### MgSiN2 (I-42d): ionisation energy against thickness of a film with (110) faces

The question is what thickness of a film with (110) faces brings the ionisation energy of MgSiN2 (I-42d) to 5.202 eV, give or take 0.020 eV. It is settled by PBE calculations in VASP 6.6.1. Calculations are limited to 4.9, 6.5, 8.2 and 9.8 Å.

At 4.9 Å, the first calculation gives 4.998 eV.
The first run used the setting at one end of the range, and its value was too low. Only settings on one side remain, so 8.2 Å is next. It gives 5.285 eV.
With the target between the results at 4.9 Å and 8.2 Å, the run at 6.5 Å comes next and gives 5.205 eV.
That is within the tolerance, so the search ends here.